We look among 13 crystals of space group R-3m that contain antimony for one whose density equals 6.808 g/cm³ to within 0.100 g/cm³. Each candidate in turn receives a PET-MAD-S 1.6 calculation in UPET 0.3.1.

The following table lists the mean atomic mass of each candidate, which is known beforehand.

| candidate | mean atomic mass (u) |
|---|---|
| NaSbF4 | 36.8 |
| Ca2SbF | 55.2 |
| Li4GaBSb2 | 44.0 |
| Ga2SbCl | 74.2 |
| InSb | 118.3 |
| Rb3Au3Sb2 | 136.4 |
| AgSbSe2 | 96.9 |
| Zn6Sb3As | 83.2 |
| LiSbTe2 | 96.0 |
| Ga2SbBr | 85.3 |
| LiAgSb2F12 | 36.6 |
| MgZrSb2 | 89.8 |
| K3Au3Sb2 | 119.0 |

The choice of candidates draws on earlier results for crystals of space group R-3m that contain antimony: within this group, a higher density mostly accompanies a higher mean atomic mass. We begin with Ga2SbBr, which gives 5.552 g/cm³. Since the result falls short of the target, the next candidate has a higher mean atomic mass. We take K3Au3Sb2 (119.0 u) and find 6.455 g/cm³. A straight line through the last two results puts the target at a mean atomic mass of about 132.2 u. Among the remaining candidates, Rb3Au3Sb2 comes nearest (136.4 u), and it gives 6.826 g/cm³. This is the crystal the search looks for, and the search ends after three runs.